Among 9 crystals of space group C2, the aim was a formation energy of −0.416 eV/atom to within 0.050 eV/atom. Each candidate was calculated in turn with r2SCAN+D3(BJ) in the unnamed code.

The table below lists the volume per atom of each candidate from earlier calculations.

| candidate | volume per atom (Å³) |
|---|---|
| AlGa2In3Sb6 | 31.5 |
| GaAg2BSe2S2 | 19.9 |
| GaPSe2S2 | 23.9 |
| NbBr2O | 23.0 |
| AlInS2O | 16.1 |
| ScPSe2S2 | 24.3 |
| TeSe5 | 28.3 |
| AlPSe2S2 | 24.0 |
| InPSe2S2 | 26.0 |

In earlier results for crystals of space group C2, the formation energy was mostly higher when the volume per atom was larger. The candidates were chosen with this in mind. The formation energy of AlPSe2S2, the first candidate, was −0.610 eV/atom. Too low: the next choice was InPSe2S2, whose volume per atom was larger at 26.0 Å³. The result was −0.461 eV/atom. InPSe2S2 met the target with −0.461 eV/atom, after two runs.